In4SbP3 (P-43m): locating a target longitudinal speed of sound as a function of share of P replaced by As

The share of P replaced by As at which the longitudinal speed of sound of In4SbP3 (P-43m) reaches 4.5 km/s, within 0.1 km/s, is determined from r2SCAN calculations performed with VASP. No settings other than 0, 33.3, 66.7 and 100 % were available for the calculations.

An initial run at 33.3 % yields 4.3 km/s.
Being too low, this value is followed by a second run at 0 %, which is needed to determine the direction of change and gives 4.5 km/s.
The target of 4.5 km/s is thus met within the tolerance, and no further runs were required.